PBEsol calculations in VASP 6.6.1 are used to find, among 17 crystals that contain germanium, one with an effective hole mass of 1.3 mₑ. A result within 0.1 mₑ counts as a match. Candidates are calculated one by one.

For each candidate, the minimum direct gap is known from earlier calculations. The values follow.

| candidate | structure | minimum direct gap (eV) |
|---|---|---|
| Mg4Si3GeN8 | P1 | 4.0 |
| Si5GeN8 | F-43m | 3.5 |
| Cd2Ge2AsP3 | C2 | 0.5 |
| GeSnO4 | P2_1/m | 1.7 |
| Hf2GeSnO8 | Immm | 2.0 |
| Si2GeSnO8 | P-1 | 2.5 |
| CaLi2GeO4 | I-42m | 4.4 |
| CsGeBrCl2 | P4/mmm | 0.3 |
| Zr2GeSnO8 | Pmm2 | 1.0 |
| GePb2Te3 | P3m1 | 0.5 |
| Si10Ge5Sn | P1 | 0.4 |
| ZrGe2SnO8 | P2/m | 1.3 |
| HfSi2GeO8 | Imm2 | 2.8 |
| Rb2Ge2Br3Cl3 | P-4m2 | 0.3 |
| Al2GeSe | I-42d | 1.3 |
| ZrHfSiGeO8 | Imm2 | 1.4 |
| Mg4Si2GeSnO12 | P1 | 2.9 |

For crystals that contain germanium, the minimum direct gap and the effective hole mass mostly rise together. Earlier results show this. The choice of the next candidate follows it.

The first candidate is Si10Ge5Sn. Its effective hole mass comes out at 0.2 mₑ.

The result is below the target. The next candidate should have a larger minimum direct gap. GeSnO4, at 1.7 eV, gives 2.2 mₑ.

Linear estimate from the last two results: minimum direct gap of about 1.1 eV. Nearest remaining candidate: Zr2GeSnO8, at 1.0 eV. Result: 1.3 mₑ.

The search ends with this crystal, after three runs. Its result is within the tolerance.